The target is a transverse strain of 0.29 % (within 0.03 %) for CdTe (wurtzite). Calculations with bond-order in LAMMPS 22 Jul 2025 locate the required strain along [1-100] under uniaxial stress. We considered exclusively the values -1, -0.5, +0.5 and +1 %.

At -0.5 %, the initial calculation yields 0.15 %.

Physical reasoning sets the next step: a crystal that is stretched in one direction usually shrinks across it. As the value is too low, the search continues at -1 % and obtains 0.31 %.

This value is within the tolerance, and the search stops here after two runs.

Exactly 0.29 % corresponds, by interpolation, to roughly -0.938 %.